The task for Sr3Hf2O7 (I4/mmm) is to find the strain along [110] under uniaxial stress that brings its band gap to 3.791 eV, within 0.006 eV, using PBE calculations in CP2K 2026.2. No relaxation was part of these runs. The structures had already been relaxed with PBEsol. Runs can be done at -2, -1, 0, +1 and +2 % only.

Run 1, at +2 %, comes out at 3.695 eV. With the starting run at the edge of the range and its value too low, all remaining candidates lie on one side. Result for 0 %: 3.794 eV. Close enough to 3.791 eV. Done after two runs. Exactly 3.791 eV would correspond to about +0.06 %, interpolated between runs.